## Selecting from crystals of space group Pmn2_1 by formation energy

Here the question is which of 14 crystals of space group Pmn2_1 reaches a formation energy of -0.659 eV/atom, within 0.040 eV/atom. The candidates are calculated with PBEsol in SIESTA 5.4.2, one at a time. For each candidate, the volume per atom is known from earlier calculations:

```json
[
  {"candidate": "Si3Sn", "volume per atom (Å³)": 23.528},
  {"candidate": "HfTiSi2", "volume per atom (Å³)": 15.686},
  {"candidate": "GaCd2AgS4", "volume per atom (Å³)": 23.228},
  {"candidate": "NiPdSn2", "volume per atom (Å³)": 17.915},
  {"candidate": "Ag3PS4", "volume per atom (Å³)": 20.610},
  {"candidate": "Ga2InSbAsP", "volume per atom (Å³)": 25.843},
  {"candidate": "ZrSnO4", "volume per atom (Å³)": 12.669},
  {"candidate": "AlInS2", "volume per atom (Å³)": 21.131},
  {"candidate": "NiPdGe2", "volume per atom (Å³)": 14.725},
  {"candidate": "CuAg2Sn", "volume per atom (Å³)": 16.956},
  {"candidate": "NiPdSiGe", "volume per atom (Å³)": 13.998},
  {"candidate": "HfTiGe2", "volume per atom (Å³)": 16.909},
  {"candidate": "Ga6BiSbAs4", "volume per atom (Å³)": 25.523},
  {"candidate": "TiCo2NiSi2", "volume per atom (Å³)": 11.786}
]
```

The choice is guided by earlier results for crystals of space group Pmn2_1. In these, a larger volume per atom mostly comes with a higher formation energy. For the first candidate, CuAg2Sn, the formation energy is 0.023 eV/atom. Too high. TiCo2NiSi2, with a smaller volume per atom of 11.786 Å³, comes next. It yields -0.676 eV/atom. This matches the target within the tolerance, so this crystal is the one we were looking for.